Data for crystals of space group Imm2: locating a given transverse speed of sound

Among 10 crystals of space group Imm2, one with a transverse speed of sound of 1.96 km/s is wanted, to within 0.04 km/s. The transverse speed of sound is obtained for each candidate in turn with Stillinger-Weber, using LAMMPS 22 Jul 2025. The search is guided by the mean atomic mass, known for all candidates and given below.

<table>
<tr><th>candidate</th><th>mean atomic mass (u)</th></tr>
<tr><td>ZnCdHgSe3</td><td>102.5</td></tr>
<tr><td>Zn3Hg2Se5</td><td>99.2</td></tr>
<tr><td>Zn5Te4Se</td><td>91.6</td></tr>
<tr><td>Hg5TeSe2S2</td><td>135.3</td></tr>
<tr><td>Zn3TeSeS</td><td>72.5</td></tr>
<tr><td>Hg5TeSe4</td><td>144.6</td></tr>
<tr><td>ZnCd2Se3</td><td>87.9</td></tr>
<tr><td>CdHg2Se2S</td><td>117.3</td></tr>
<tr><td>Zn5TeSeS3</td><td>63.0</td></tr>
<tr><td>Cd4HgTe4S</td><td>119.3</td></tr>
</table>

For crystals of space group Imm2, previous results indicate that the mean atomic mass and the transverse speed of sound tend to move in opposite directions, a higher mean atomic mass mostly accompanying a lower transverse speed of sound. The next candidate is chosen with this in mind.

First, Zn3TeSeS is calculated, giving a transverse speed of sound of 2.61 km/s.

This is too high, so the next candidate has a higher mean atomic mass: CdHg2Se2S, with 117.3 u. It gives 1.85 km/s.

The last two results, taken on a straight line, point to a mean atomic mass of about 110.8 u. Of those still untried, ZnCdHgSe3 (102.5 u) lies closest, and it gives 1.96 km/s.

This is the crystal sought, as its value is close enough to 1.96 km/s.